Search over biaxial strain in the (001) plane for a specified in-plane stress of KTaO3 (cubic perovskite)

The aim is to establish, by PW91 calculations in GPAW 26.7.0, the biaxial strain in the (001) plane at which the in-plane stress of KTaO3 (cubic perovskite) equals -10.923 GPa to within 0.900 GPa. Calculations can only be run at the following settings: -2, -1, +1 and +2 %.

The initial run was made at -1 % and gave -4.981 GPa.

With the current result too high, the search moves to -2 %, because more stretching needs more tensile stress. The new value is -10.578 GPa.

The result is within tolerance of the target of -10.923 GPa, and the search closes here.